For CdF2 (fluorite), the thickness of a film with (111) faces is sought that brings the minimum direct gap to 3.317 eV, within 0.004 eV, using PBE calculations in VASP. Calculations are available only at 9.5, 12.7, 15.8 and 19 Å.

Run one, at 9.5 Å: 3.380 eV.

An extreme setting was tried first and returned a value above the target. The search continues on the one side left, with 12.7 Å, which gives 3.342 eV.

That moved toward the target but fell short, so the search continues to 19 Å, which gives 3.297 eV.

Since the target falls between the values at 12.7 Å and 19 Å, the run at 15.8 Å, between them, comes next and gives 3.315 eV.

This matches the target within the tolerance. The search ends here, after four runs.